Among 10 crystals that contain titanium, one with a density of 4.394 g/cm³, within 0.100 g/cm³, is sought. Candidates are calculated one at a time with PBE in the unnamed code.

Known for all candidates is the mean atomic mass, listed here:

| candidate | mean atomic mass (u) |
|---|---|
| ZrTiInN (P-6m2) | 67.0 |
| TiSi2O6 (C2) | 22.2 |
| TiRuPb2O6 (Fm-3m) | 65.9 |
| Ba2NaLaTi4O12 (P4/mmm) | 41.0 |
| Zr2Ti2VN5 (Immm) | 39.9 |
| BaHfTi2O6 (P4/mmm) | 50.8 |
| HfTi3O8 (I4/mmm) | 37.5 |
| TiTaO4 (I-4m2) | 48.8 |
| TiFe (CsCl type) | 51.9 |
| TiVO4 (I4_1md) | 27.1 |

Among crystals that contain titanium, a higher mean atomic mass mostly goes with a higher density, according to earlier results. The choice of candidate follows this.

Calculated first, HfTi3O8 gives a density of 6.339 g/cm³. That is too high, so a crystal with a lower mean atomic mass comes next: TiSi2O6, with 22.2 u. It gives 2.408 g/cm³. By a straight line through the last two results, the target lies at a mean atomic mass of roughly 29.9 u. Next is TiVO4 (27.1 u), with a result of 4.341 g/cm³. This crystal is the one that was looked for, so the search ends here.